# Screening crystals that contain aluminium for a target minimum direct gap

Goal: among 12 crystals that contain aluminium, find one with a minimum direct gap of 2.989 eV within 0.200 eV. The minimum direct gap is computed with PW91 in FLEUR for one candidate after another. Before these calculations, all structures had been relaxed with PBEsol.

For each candidate I already have the mean atomic mass:

| candidate | mean atomic mass (u) |
|---|---|
| Al2GaN3 (I-4m2) | 27.6 |
| LaScAl2O6 (Fm-3m) | 33.4 |
| AlIn2Sb3 (I-4m2) | 103.7 |
| Ba2TaAlO6 (Fm-3m) | 57.9 |
| Sc4AlN5 (R-3m) | 27.7 |
| AlHO2 (Pmn2_1) | 15.0 |
| ScAlIn2N4 (R3m) | 44.7 |
| InAlN2 (P-4m2) | 42.5 |
| YAlO3 (Imma) | 32.8 |
| Al2O3 (R-3c) | 20.4 |
| ScAlN2 (C2/m) | 25.0 |
| AlIn2As3 (I-4m2) | 80.2 |

Earlier results for crystals that contain aluminium show that those with a higher mean atomic mass mostly have a smaller minimum direct gap. This relation guides the choice among the candidates.

The first candidate is AlHO2, with a minimum direct gap of 6.202 eV. The value lies above the target, which points to a higher mean atomic mass. The next candidate is Ba2TaAlO6, with 57.9 u, and it yields 3.700 eV. The straight line through the last two results meets the target near a mean atomic mass of 70.1 u, so I ran AlIn2As3, whose mean atomic mass of 80.2 u is the closest left. It gives 0.294 eV. Result: no match. Based on the results so far and the search rule, the crystal I am looking for should have a mean atomic mass between 57.9 u and 80.2 u, but none of the untried candidates falls in that range. The closest was Ba2TaAlO6, at 3.700 eV. Total effort: three runs.